### Finding the biaxial strain in the (001) plane that gives Ca6GeSnO2 (P4/mmm) a target density

This brief looks for the biaxial strain in the (001) plane at which Ca6GeSnO2 (P4/mmm) has a density of 3.516 g/cm³, to within 0.010 g/cm³. The calculations use SevenNet-l3i5 and are run with SevenNet 0.13.0. For reference, the available settings are -1.2, 0, +1.2 and +2.4 %, and no others.

At +2.4 %, the first calculation yields 3.389 g/cm³.

So far the result is too low, and stretching a crystal usually lowers its density. The search therefore continues with +1.2 %, and the value becomes 3.441 g/cm³.

A linear estimate from the last two runs puts the target near −0.5 %. The closest setting that can be used is 0 %, and it gives 3.492 g/cm³.

Since the change was in the right direction but too small, we continue to −1.2 %, which yields 3.543 g/cm³.

Between −1.2 % and 0 %, two adjacent settings, the result passes the target of 3.516 g/cm³ without landing within the tolerance. The nearer one is 0 %, which gives 3.492 g/cm³. A linear estimate places the target at about −0.6 %.